**A search over the pressure for a target lattice parameter b of Al2Ga6Te3Se3S2 (Pm)**

Using MACE at the MACE-MPA-0+D3(BJ) level, I search for the pressure that brings the lattice parameter b of Al2Ga6Te3Se3S2 (Pm) to 3.7070 Å, with a tolerance of 0.0070 Å. I could only run calculations at 0, 1.5, 3, 4.5 and 6 GPa, so the answer is restricted to these settings.

At 3 GPa, the first calculation yields 3.7531 Å. At this point my result was too high. It is known that pressure usually shortens the lattice parameters, so the next setting I chose was 6 GPa, and it yielded 3.6869 Å. Following a straight line through the last two runs, the target should lie near 5.1 GPa. The nearest available setting, 4.5 GPa, gives 3.7196 Å. Neither 4.5 GPa nor 6 GPa reaches 3.7070 Å within the tolerance, although these neighbouring settings enclose it. I therefore report 4.5 GPa, whose result of 3.7196 Å is the closest. From a linear interpolation between the two results, the target would be met at about 5.1 GPa.

For completeness, I list every run in the sequence in which it was carried out.

```
pressure (GPa),b (Å)
3,3.7531
6,3.6869
4.5,3.7196
```